# Crystals that contain aluminium with a desired mean nearest-neighbour distance

The target is a mean nearest-neighbour distance of 2.16 Å within 0.02 Å. Candidates are 9 crystals that contain aluminium, calculated successively with MACE-MPA-0 in MACE.

Already known for all candidates is the mean atomic mass, shown below.

| candidate | mean atomic mass (u) |
|---|---|
| AlBi3O6 (R3) | 74.99 |
| CrAlMoC (P6_3mc) | 46.73 |
| TaZn2AlO6 (Fm-3m) | 43.47 |
| AlCu (CsCl type) | 45.26 |
| YAl3P2N2 (Cm) | 32.48 |
| La2TiAl3O9 (Cmmm) | 36.71 |
| ZnAl2Ga2CdO8 (Imm2) | 35.66 |
| AlGaSb4As6 (P3m1) | 86.11 |
| Al9AgIrRu (P4mm) | 53.67 |

Among crystals that contain aluminium, a higher mean atomic mass has mostly gone with a larger mean nearest-neighbour distance in earlier results, and this guides the search. First, ZnAl2Ga2CdO8 is calculated: 1.97 Å. Since the value lies below the target, we turn to CrAlMoC, whose mean atomic mass is higher at 46.73 u. It gives 2.17 Å. This crystal is the one sought, and the search ends.